Which of 15 crystals that contain tellurium has a volume per atom of 36.81 Å³, within 1.00 Å³, is determined by calculating the volume per atom for one candidate at a time with LAK in VASP 6.6.1.

The mean atomic mass is already known for each candidate and is listed below.

| candidate | structure | mean atomic mass (u) |
|---|---|---|
| Ca2TeSe | P4/mmm | 71.68 |
| Hg2TeSe | P-4m2 | 151.94 |
| KTeCN | Pbcm | 48.18 |
| CdHg4Te5 | I-4m2 | 155.28 |
| MgTe | rock salt | 75.95 |
| SrTe | rock salt | 107.61 |
| BiTe | rock salt | 168.29 |
| Ca2TeS | R-3m | 59.95 |
| MgTe | wurtzite | 75.95 |
| Mg2TeSe | R3m | 63.80 |
| Sr2MgTeO6 | Fm-3m | 42.31 |
| Cd2TeSe | P3m1 | 107.85 |
| Sc2TeO2 | I4/mmm | 49.90 |
| Li2GeTeO6 | R3 | 31.01 |
| CaTe | rock salt | 83.84 |

The choice is guided by earlier results for crystals that contain tellurium, in which a higher mean atomic mass mostly came with a larger volume per atom.

1. A value of 26.03 Å³ is calculated for the first candidate, KTeCN.
2. With the result too low, Cd2TeSe is calculated next, as its mean atomic mass of 107.85 u is higher. The value obtained is 33.89 Å³.
3. A higher mean atomic mass is sought because the last value is too low. The candidate Hg2TeSe (151.94 u) is taken and gives 34.67 Å³.
4. As the last value lies below the target, BiTe, with a higher mean atomic mass of 168.29 u, follows. It yields 36.41 Å³.

This crystal is therefore the one sought, and the search ends after four runs.